Choosing among crystals that contain tantalum to match a set maximum zone-centre phonon frequency without LO shift

The aim is to find a crystal among 12 crystals that contain tantalum whose maximum zone-centre phonon frequency without LO shift is 345 cm⁻¹, accurate to 20 cm⁻¹. Candidates are run one at a time with MACE-MPA-0 in MACE.

Earlier calculations provide the mean nearest-neighbour distance for every candidate, shown here.

```
candidate,mean nearest-neighbour distance (Å)
Ba2TaGaO6 (P4/mmm),2.166
Ca2TaRuO6 (I4/m),2.090
TaCuWMo3 (R3m),2.683
Ta3Cr3C4 (P3m1),2.081
Ta6AlSiC4 (P-6m2),2.280
ZrTa6SiC4 (P-6m2),2.304
HfTa2C3 (P-3m1),2.249
Ta5V3N8 (Fmm2),2.150
HfTa3Si4 (Pm),2.509
TaPt4Ge (P-6m2),2.622
LuTaN2 (P6_3/mmc),2.247
Ta4PBr (P4mm),2.734
```

Previous results for crystals that contain tantalum point to a trend: a larger mean nearest-neighbour distance mostly comes with a lower maximum zone-centre phonon frequency without LO shift. The search follows this trend.

1. The first candidate is LuTaN2, and its maximum zone-centre phonon frequency without LO shift comes out as 675 cm⁻¹.
2. Too high, then, so we look for a larger mean nearest-neighbour distance and pick TaPt4Ge (2.622 Å). The result is 160 cm⁻¹.
3. The linear estimate from the last two results is a mean nearest-neighbour distance of about 2.487 Å. The closest remaining candidate is HfTa3Si4, at 2.509 Å, which gives 424 cm⁻¹.

We have stopped the search here. The closest value we found was 424 cm⁻¹, for HfTa3Si4, whereas the results to date and the guiding rule put the mean nearest-neighbour distance of the wanted crystal between 2.509 Å and 2.622 Å. None of the candidates not yet tried lies within that window.